Using VASP 6.6.1 with optB86b-vdW, the search determines the biaxial strain in the (100) plane at which the band gap of Ga3AlAs4 (I-42m) equals 0.77 eV, within a tolerance of 0.01 eV. Before these calculations, the crystal structures had been relaxed with a different method, r2SCAN. The available settings are 0, +0.5, +1 and +1.5 %, and runs at any other setting are not possible.

At +0.5 %, the starting point, the result is 0.70 eV.

As the result is too low and the direction of change is not yet known, the workflow tries +1.5 % next and obtains 0.56 eV.

A linear estimate based on the last two runs gives about 0.00 %, and the run at the nearest available setting, 0 %, results in 0.77 eV.

This meets the target within the allowed tolerance, and the search ends with three runs in total.